## Crystals of space group I-4m2 that contain phosphorus: crystal with a given lattice thermal conductivity at 300 K

Task: among 15 crystals of space group I-4m2 that contain phosphorus, find one with a lattice thermal conductivity at 300 K of 4.24 W/(m K) (tolerance 1.00 W/(m K)). Method: PET-OMat-S, in UPET, one candidate per run. Known in advance, the mean atomic mass of every candidate:

```
candidate  mean atomic mass (u)
AlIn2P3                    58.3
AlIn2Sb2P                  88.5
Al3As2P                    43.6
AlGa2As2P                  57.9
AlIn2AsP2                  65.6
Al2In3P5                   55.3
AlGa2AsP2                  50.5
Ga3SbP2                    65.5
GaIn2AsP2                  72.7
Ga3AsP2                    57.7
In3BiP2                   102.6
Al2InP2N                   40.8
B3PN2                      15.2
In3SbP2                    88.0
AlGa2SbP2                  58.4
```

In earlier results for crystals of space group I-4m2 that contain phosphorus, the lattice thermal conductivity at 300 K is mostly lower where the mean atomic mass is higher. This is used to select among the candidates.

1. For AlGa2AsP2, the first candidate, the lattice thermal conductivity at 300 K is 25.20 W/(m K).
2. Too high, so a crystal with a higher mean atomic mass is next: Ga3SbP2, with mean atomic mass 65.5 u. It gives 19.41 W/(m K).
3. Too high. Next candidate, higher in mean atomic mass: GaIn2AsP2 (72.7 u), with 18.72 W/(m K).
4. The result exceeds the target. Next: In3SbP2, whose mean atomic mass is higher (88.0 u). Result: 10.85 W/(m K).
5. The last two results, joined by a straight line, place the target near a mean atomic mass of 100.9 u. In3BiP2, with 102.6 u, comes nearest and gives 3.93 W/(m K).

This meets the target of 4.24 W/(m K), so the search ends with this crystal.